At which thickness of a film with (100) faces does GeO2 (rutile) attain a band gap of 1.77 eV within 0.04 eV? I address this question with PBE in GPAW. I could only run calculations at 4.5, 6.7, 8.9 and 11.2 Å, so the answer is restricted to these settings.

The initial run at 4.5 Å gives a value of 2.46 eV. I began at an extreme of the setting range and obtained a value above the target. That left settings on one side only, and I continued with 6.7 Å, which yielded 2.14 eV.

Since the previous step went the right way but not far enough, the next run is at 11.2 Å. The result is 1.75 eV. This is close enough to 1.77 eV to meet the tolerance, and I stopped there.